At which share of S replaced by Te does SiS2 (Ibam) have a mean nearest-neighbour distance of 2.200 Å? Tolerance 0.020 Å. Runs use r2SCAN+D3(BJ) in VASP 6.6.1. Settings are limited to 0, 25, 50, 75 and 100 %. Other values cannot be run.

Started at 0 %. Result: 2.128 Å. Too low at the first run, which sat at the edge of the settings. So we can only go one way. The next run uses 25 %. Result: 2.195 Å. This is within the tolerance of the target. The search ends.